This section searches 10 crystals of space group Cm for a Young's modulus of 141.62 GPa, within 4.00 GPa. Calculations are done individually with MACE 0.3.16, using MACE-MPA-0+D3(BJ). Values of mean nearest-neighbour distance for each candidate, from earlier calculations, are listed below.

```json
[
  {"candidate": "Al3Ga3P5N", "mean nearest-neighbour distance (Å)": 2.21},
  {"candidate": "Cd4HgS5", "mean nearest-neighbour distance (Å)": 2.54},
  {"candidate": "Cd4HgSe5", "mean nearest-neighbour distance (Å)": 2.66},
  {"candidate": "Sc2TaNbO8", "mean nearest-neighbour distance (Å)": 1.95},
  {"candidate": "GaAlSb2", "mean nearest-neighbour distance (Å)": 2.65},
  {"candidate": "ZnSn5O6", "mean nearest-neighbour distance (Å)": 2.14},
  {"candidate": "ZnCdHgTe3", "mean nearest-neighbour distance (Å)": 2.71},
  {"candidate": "YAl2InO6", "mean nearest-neighbour distance (Å)": 1.86},
  {"candidate": "Cd4HgTe5", "mean nearest-neighbour distance (Å)": 2.83},
  {"candidate": "LiSbSe2", "mean nearest-neighbour distance (Å)": 2.67}
]
```

The selection uses a trend from earlier results for crystals of space group Cm: where the mean nearest-neighbour distance is larger, the Young's modulus is mostly lower. First run: Cd4HgSe5, with a Young's modulus of 30.22 GPa. Below target. Next is YAl2InO6, with a smaller mean nearest-neighbour distance (1.86 Å). Result: 157.76 GPa. From a straight line through the two most recent results, the target lies at a mean nearest-neighbour distance of about 1.96 Å. The next run is therefore Sc2TaNbO8 (mean nearest-neighbour distance 1.95 Å), giving 141.44 GPa. This meets the target of 141.62 GPa, so the search ends with this crystal after three runs.